We look among 11 crystals of space group F-43m for one with a formation energy of -0.4222 eV/atom, within 0.1000 eV/atom. The candidates are calculated one after the other with PBE, using Quantum ESPRESSO 7.5. The candidates, with their known mean atomic mass, are listed in the following table.

```
candidate,mean atomic mass (u)
Li5V4O8,22
SrHfTiSnO6,53
Y4MgZnSe8,77
CaAu5,171
NaLiTi4O8,25
Li5Ta4O8,52
HfTaW4,182
AlNiCuRh,63
TiTaAlMo,88
Li5Nb4O8,31
BaSrCrBiSe6,96
```

Within crystals of space group F-43m, earlier calculations suggest that a higher mean atomic mass usually comes with a higher formation energy. That tendency guides which candidate is tried next.

First, BaSrCrBiSe6 is calculated, giving -0.7643 eV/atom. Since the value falls short of the target, the next candidate should have a higher mean atomic mass. This is CaAu5, at 171 u, which yields -0.4204 eV/atom. This crystal is therefore the one we were looking for, and no further candidates need checking.